The density of La2Ni7 (R-3m) as a function of the biaxial strain in the (0001) plane

Calculations with UPET, using PET-MAD-S 1.6, are employed to determine the biaxial strain in the (0001) plane at which the density of La2Ni7 (R-3m) equals 8.69 g/cm³ to within 0.02 g/cm³. Calculations are, however, available only at -2, -1, 0, +1 and +2 %, so the answer must be drawn from these settings alone.

The calculation at -2 % returns 8.91 g/cm³. Because stretching a crystal usually lowers its density, a value that is too high indicates which side of the range to explore. The next run, at 0 %, yields 8.70 g/cm³. With the target met to within the tolerance, nothing further is required.